**Finding the share of Sc replaced by Y at which ScAlInN3 (P3m1) reaches a chosen density**

The aim is a density of 5.86 g/cm³ for ScAlInN3 (P3m1), within 0.03 g/cm³, by changing the share of Sc replaced by Y. Each setting was calculated with SevenNet-0+D3(BJ), using SevenNet. One thing to be aware of is that the setting cannot be varied freely. Runs are possible at 0, 25, 50, 75 and 100 % and at no other values.

I started at 25 %, which gives 5.98 g/cm³.

That lies above the target, and from one run there is no way to know the right direction. So I checked 0 %, and it gives 5.87 g/cm³. That is close enough to 5.86 g/cm³, so no further runs were needed.